## A screen of crystals of space group P3m1 for a desired minimum direct gap

Among 11 crystals of space group P3m1, the search is for a crystal with a minimum direct gap of 3.4 eV, within 0.1 eV, and the candidates are taken one by one and calculated with PBE using GPAW 26.7.0. Earlier calculations have already provided the mean nearest-neighbour distance for every candidate, and these values are collected below.

```
candidate    mean nearest-neighbour distance (Å)
ZnCd3Te2Se2                                2.682
YScGaN3                                    2.261
B2SbAs                                     2.137
ZrHfSnO6                                   2.200
ZrHfSiO6                                   2.008
HgPbSe2                                    2.778
Ge2SnTeSe2                                 2.802
B4Sb2AsP                                   2.110
ZrTi3O8                                    1.828
ZrHfGeO6                                   2.121
Y2CdSe4                                    2.663
```

The choice of candidates is guided by earlier results for crystals of space group P3m1, in which the minimum direct gap is mostly smaller where the mean nearest-neighbour distance is larger.

The first crystal calculated is Y2CdSe4, which gives 0.6 eV. This falls short of the target, and the search therefore turns to a crystal with a smaller mean nearest-neighbour distance, namely ZrTi3O8 (1.828 Å). Its result is 3.4 eV. It follows that this is the crystal being looked for, found after two runs.